Goal: an electronic permittivity of 3.075 for LiBr (wurtzite), within 0.010, by tuning the pressure. Calculations: PBEsol in VASP. My runs have to be done at one of 0, 1.5, 3 and 4.5 GPa.

First setting tried: 0 GPa. Result: 2.845. My starting point was already at the end of the range, and the result there was too low. That leaves only one direction to go, so the next run was 3 GPa, which gave 3.007.

The last two runs, joined by a straight line, point to about 4.3 GPa. The closest I can take is 4.5 GPa, which gives 3.071. That matches 3.075 within tolerance. Done.